Among 14 crystals that contain platinum, we looked for one with a bulk modulus of 110.86 GPa, within 7.00 GPa. The bulk modulus was calculated with PET-OMAD-S in UPET, candidate by candidate.

Each candidate had a volume per atom from previous calculations. These values are listed below.

```
candidate              volume per atom (Å³)
TiPtSi (half-Heusler)                  16.6
Ta3Pt4 (I4/mmm)                        16.2
LiGa2Pt (Heusler)                      14.1
YPtBi (half-Heusler)                   24.5
La2ZnPtGe2 (P-6m2)                     22.5
Pt6SiGeSn (P-6)                        15.6
PdPt3 (Cu3Au type)                     14.8
Pt5Rh3 (I4/mmm)                        14.4
AgPtW2 (Pmm2)                          15.4
TiPtSi2 (Pm)                           15.1
GaInPt (half-Heusler)                  19.6
Pd2PtSnTe4 (P-1)                       23.9
LiPt2 (cubic Laves)                    16.5
InTlPt (half-Heusler)                  22.5
```

For crystals that contain platinum, earlier data linked volume per atom and bulk modulus. A larger volume per atom mostly came with a lower bulk modulus. That guided which candidate we tried.

A first calculation on La2ZnPtGe2 gave a bulk modulus of 80.70 GPa.

That was too low. So a crystal with a smaller volume per atom came next: GaInPt, with 19.6 Å³. It gave 105.29 GPa.

The crystal matched the target. We stopped here.